# Finding the biaxial strain in the (010) plane that gives AlGaO3 (C2/m) a chosen volume per atom

This part searches for a value of the biaxial strain in the (010) plane that brings the volume per atom of AlGaO3 (C2/m) to 10.585 Å³. Results within 0.030 Å³ count as a match. The method is PBE, and the program is the unnamed code. We were limited to runs at 0, +1.2, +2.4 and +3.6 %.

The first run, at 0 %, gives 10.397 Å³. So far the result is too low. Since stretching a crystal usually gives it more volume, the next setting should be +2.4 %. The run with +2.4 % gives 10.777 Å³. The last two runs define a straight line. This line reaches the target at roughly +1.2 %. The run at the nearest setting, +1.2 %, gives 10.583 Å³. The target is met at +1.2 %. The value there is 10.583 Å³. The whole search used three runs.